## A search of crystals of two elements for a given maximum zone-centre phonon frequency without LO shift

Goal: a maximum zone-centre phonon frequency without LO shift of 95.4 cm⁻¹, within 10.0 cm⁻¹, among 15 crystals of two elements. Candidates are run singly with CHGNet 0.3.0 in the chgnet package.

Earlier calculations give the mean nearest-neighbour distance for each candidate:

| candidate | structure | mean nearest-neighbour distance (Å) |
|---|---|---|
| TaH2 | fluorite | 1.97 |
| LuIn3 | Cu3Au type | 3.26 |
| Sn6O | P-31m | 2.52 |
| Fe3Pt | Cu3Au type | 2.64 |
| LiMg | WC type | 3.07 |
| CdS | wurtzite | 2.57 |
| TiNi | CsCl type | 2.60 |
| NiRu | P4/mmm | 2.59 |
| TaC | P6_3/mmc | 2.15 |
| ZnAg | CsCl type | 2.76 |
| YAs | rock salt | 2.91 |
| InPt3 | Cu3Au type | 2.86 |
| Ga2S3 | R-3c | 2.31 |
| ZnAl | Pmma | 2.78 |
| InSi | rock salt | 2.78 |

For crystals of two elements, earlier results link a larger mean nearest-neighbour distance to a lower maximum zone-centre phonon frequency without LO shift in most cases. This trend guides which candidate comes next.

The first candidate is TaC, with a maximum zone-centre phonon frequency without LO shift of 443.0 cm⁻¹. To bring the value down, Fe3Pt (mean nearest-neighbour distance 2.64 Å, so larger) is tried: 91.8 cm⁻¹. The target is met within the tolerance, and this crystal ends the search.